**Finding the biaxial strain in the (110) plane at which SiO2 (rutile) reaches a set minimum direct gap**

At which biaxial strain in the (110) plane does the minimum direct gap of SiO2 (rutile) reach 7.23 eV, within 0.08 eV? I answer this with G0W0@PBE calculations in VASP. The crystal structures used here had been relaxed beforehand with PBEsol. The workflow only runs at a fixed set of settings, so I can choose among 0, +1, +2 and +3 % and no other values.

Starting at 0 %, I get 8.19 eV.

Because the first run, at the end of the range, gave a value that was too high, I could only move in one direction. I chose +1 % and obtained 7.82 eV.

From the last two runs, a linear estimate gives roughly +2.6 %. I use +3 %, as close as the settings allow, and get 7.05 eV.

The target lies between the results at +1 % and +3 %, so I run at +2 %, which lies between them. It gives 7.44 eV.

This search found no setting within the tolerance. The target, 7.23 eV, lies between the results of the neighbours +2 % and +3 %. I keep +3 % as the closest, with 7.05 eV, and a linear estimate between the two gives about +2.5 %.